The question: which of 11 films that contain fluorine has an electron affinity of 0.99 eV, within 0.10 eV? We calculate the electron affinity with PBEsol in Quantum ESPRESSO, one candidate at a time. For reference, these are the mean nearest-neighbour distances of the candidates from earlier calculations.

\begin{tabular}{lrrr}
\hline
candidate & crystal structure & film & mean nearest-neighbour distance (Å) \\
\hline
NaMgF3(100) & Pnma & 11.0 Å & 2.012 \\
NaZnF3(001) & Pnma & 10.8 Å & 2.052 \\
PdF4(100) & I4\_1md & 13.2 Å & 1.896 \\
ZrNF(110) & half-Heusler & 3.6 Å & 2.044 \\
LiAlF4(110) & P-43m & 8.8 Å & 1.717 \\
LaAgF4(11-20) & R-3m & 8.3 Å & 2.327 \\
CaF2(001) & Pnma & 10.4 Å & 2.252 \\
CaPbF4(010) & P2\_1/m & 7.5 Å & 2.266 \\
CsKF2(110) & P4/mmm & 8.6 Å & 2.719 \\
LaOF(11-20) & R-3m & 6.0 Å & 2.381 \\
RbNaF2(110) & P4/mmm & 7.9 Å & 2.448 \\
\hline
\end{tabular}

We can use a trend from earlier results. For films that contain fluorine, the electron affinity is mostly smaller where the mean nearest-neighbour distance is larger. The first candidate, PdF4(100), comes out at 8.73 eV. The value is too high. Going to a larger mean nearest-neighbour distance, the next candidate is CsKF2(110) at 2.719 Å, giving 0.80 eV. That is too low, so next we take a crystal with a smaller mean nearest-neighbour distance: RbNaF2(110), whose mean nearest-neighbour distance is 2.448 Å. It gives 1.03 eV. This is the crystal we were looking for, found after three runs.